# Adjusting the pressure to set the band gap of WMo3Se2S6 (Cm)

The aim was to find the pressure that brings the band gap of WMo3Se2S6 (Cm) to 0.52 eV, within a tolerance of 0.02 eV, on the basis of LDA calculations carried out in SIESTA 5.4.2. Runs can be carried out only at 0, 1.5, 3 and 6 GPa, with no intermediate settings.

The first run, at 0 GPa, gives 0.68 eV. With the first run placed at one end of the range of settings and its result too high, all remaining candidates lie on a single side. Among them, 3 GPa comes next, and it gives 0.51 eV.

With this result inside the tolerance, the search stops, having taken two runs in total. An exact value of 0.52 eV would correspond, by interpolation, to about 2.82 GPa.